I now ask what pressure brings the volume per atom of AlCo2CuO4 (C2/m) to 10.25 Å³, allowing a tolerance of 0.03 Å³. To find out, I carried out a series of PBE calculations in GPAW. Calculations are available only at the following settings: 0, 3, 6 and 12 GPa.

At 0 GPa, the starting point, the result is 10.35 Å³. The value so far is too high. Since pressure lowers the volume per atom, I move to 6 GPa, which gives 10.02 Å³. On a linear estimate from the last two runs, the target lies at about 1.8 GPa. The next run was therefore at 3 GPa, which is as close as the settings allow, and it gives 10.18 Å³. I have to conclude that none of the available settings is within the tolerance. The results for the neighbours 0 GPa and 3 GPa bracket the target of 10.25 Å³. Of these, 3 GPa comes closest, giving 10.18 Å³. A straight line through the two results would meet the target at roughly 1.8 GPa.